Out of 13 crystals of space group P6_3mc, I wanted one whose density came to 5.6 g/cm³ within 0.2 g/cm³. I ran rev-vdW-DF2 calculations in VASP 6.6.1, one candidate after another.

Each candidate's mean atomic mass was known in advance and is given here.

```
candidate  mean atomic mass (u)
SnSeS                        77
MoN                          55
CdPbSeS                     108
VTe2                        102
Al2TeSe                      65
PbO                         112
BiSCl                        92
SiC                          20
MgIn2S4                      55
SnO2                         50
AlSe                         53
Si3GeC2                      30
TiS2                         37
```

For crystals of space group P6_3mc, a higher mean atomic mass had mostly gone with a higher density in earlier results. I chose candidates with that in mind.

First I calculated Al2TeSe. Its density was 3.8 g/cm³.

The result fell short, so the next pick was BiSCl, which has a higher mean atomic mass (92 u). That gave 5.5 g/cm³.

With this crystal inside the tolerance, the search was complete after two runs.